At which strain along [0001] under uniaxial stress does the volume per atom of Al2AsP (R3m) reach 21.31 Å³, to within 0.01 Å³? Calculations with LDA in VASP 6.6.1 are used to find out. Runs are possible at -0.5, 0, +0.5 and +1 % and at no other settings.

Starting at 0 %, we obtain 21.29 Å³.
As things stand the result is too low. We know that stretching a crystal usually gives it more volume, and this points towards +0.5 %. That setting gives 21.35 Å³.
Since 0 % and +0.5 % are adjacent settings whose results lie on opposite sides of 21.31 Å³, and neither is close enough, no setting satisfies the tolerance. The best available is 0 %, which gives 21.29 Å³. Linear interpolation suggests the target would lie at about +0.17 %.